# Band gap among crystals of space group R32

Which of these 14 crystals of space group R32 has a band gap of 6.11 eV, within 0.20 eV? Each candidate is calculated in turn, with HSEsol in the unnamed plane-wave code. A relaxation with PBE preceded these calculations. The table gives the mean atomic mass, known for all candidates.

\begin{tabular}{lr}
\hline
candidate & mean atomic mass (u) \\
\hline
YScO3 & 36.37 \\
YTlO3 & 68.26 \\
BaSc2ZrO6 & 41.45 \\
ScAlO3 & 23.99 \\
YInO3 & 50.34 \\
YAlO3 & 32.78 \\
TaInO3 & 68.75 \\
ScGaO3 & 32.54 \\
BaSc2TiO6 & 37.11 \\
InPO3 & 38.76 \\
BaSc2SnO6 & 44.19 \\
BaSc2HfO6 & 50.17 \\
LuAlO3 & 49.99 \\
AlBiO3 & 56.79 \\
\hline
\end{tabular}

Earlier data on crystals of space group R32 help here. Those with a higher mean atomic mass tend to have a smaller band gap. So the mean atomic mass points to the next candidate.

1. First candidate: YTlO3, giving 2.13 eV.
2. The last result is too low. So a crystal with a lower mean atomic mass is next: BaSc2ZrO6, with 41.45 u. It gives 4.40 eV.
3. The value falls short. The choice moves to a lower mean atomic mass: ScGaO3, at 32.54 u. It gives 5.26 eV.
4. Too low. Next comes a crystal with a lower mean atomic mass, ScAlO3 (23.99 u). Result: 6.23 eV.

This crystal matches the target 6.11 eV. The search stops after four runs.